Which of 16 crystals of space group Cm has a shear modulus of 68 GPa, within 2 GPa? Candidates are calculated one after another with PBE, run in the unnamed plane-wave code.

Known mean nearest-neighbour distance of the candidates, from previous calculations:

| candidate | mean nearest-neighbour distance (Å) |
|---|---|
| MnZnS2 | 2.35 |
| Al2Ga4As3P3 | 2.41 |
| Sc2Nb2AgAu | 2.97 |
| AlGaIn2P4 | 2.43 |
| Al2AsP | 2.41 |
| Cd3TeSeS | 2.65 |
| Cd2Hg3Te3Se2 | 2.75 |
| ScAlIn4N6 | 2.07 |
| Cd6TeSe2S3 | 2.62 |
| GePb4Te2Se3 | 2.94 |
| ScGa2N3 | 1.99 |
| Al2GaAs2P | 2.42 |
| Al3GaO6 | 1.81 |
| Tl3AsSeS2 | 2.63 |
| GaIn2N3 | 2.06 |
| YInB2N4 | 1.69 |

Previous results for crystals of space group Cm indicate that a larger mean nearest-neighbour distance mostly comes with a lower shear modulus. Candidates were chosen with this in mind.

The search starts with Al2GaAs2P, for which a shear modulus of 43 GPa is obtained. The value lies below the target. A smaller mean nearest-neighbour distance is therefore sought, and ScGa2N3, at 1.99 Å, gives 69 GPa. The crystal sought has been found.